We search 8 crystals of two elements for a longitudinal speed of sound of 6.341 km/s. The tolerance is 0.200 km/s. Candidates are calculated one after the other with r2SCAN in the unnamed code. For each candidate, the mean nearest-neighbour distance is known from earlier calculations. The values are as follows.

| candidate | structure | mean nearest-neighbour distance (Å) |
|---|---|---|
| YPb3 | Cu3Au type | 3.4369 |
| Ga2Ru | P4/mmm | 2.5359 |
| MoC | NiAs type | 2.2027 |
| Al4Pt | I4/mmm | 2.7337 |
| ScAg | CsCl type | 2.9565 |
| VN | WC type | 2.0527 |
| CuTe | zinc blende | 2.5288 |
| MoP2 | Pa-3 | 2.2969 |

This trend holds for crystals of two elements in earlier results: a larger mean nearest-neighbour distance mostly means a lower longitudinal speed of sound. It guides the next choice. For CuTe, the first candidate, the longitudinal speed of sound is 3.390 km/s. Since this is too low, a crystal with a smaller mean nearest-neighbour distance is taken next: VN, with a mean nearest-neighbour distance of 2.0527 Å, which gives 10.716 km/s. A straight line gives about 2.3370 Å for the mean nearest-neighbour distance. Among the remaining crystals, MoP2 (2.2969 Å) is nearest. The result is 5.232 km/s. The last two results suggest, by a linear estimate, a mean nearest-neighbour distance of about 2.2475 Å. MoC is closest among those left, at 2.2027 Å. It yields 8.712 km/s. The search found no matching crystal. Judging by the results and the guiding rule, the wanted mean nearest-neighbour distance lies between 2.2027 Å and 2.2969 Å. The untried candidates all fall outside these limits. Of the computed crystals, MoP2 came nearest, at 5.232 km/s.